The pressure is sought at which the lattice parameter b of TaNb2N3 (Immm) comes to 4.3652 Å (tolerance 0.0010 Å). Method: PBEsol in VASP 6.6.1. Runs can be made at 0, 1.5, 3 and 6 GPa only.

A first run at 0 GPa yields 4.3773 Å.

The current value is too high. As pressure usually shortens the lattice parameters, 3 GPa is the setting to try next. It gives 4.3649 Å. The target of 4.3652 Å is met within the tolerance, and the search stops here.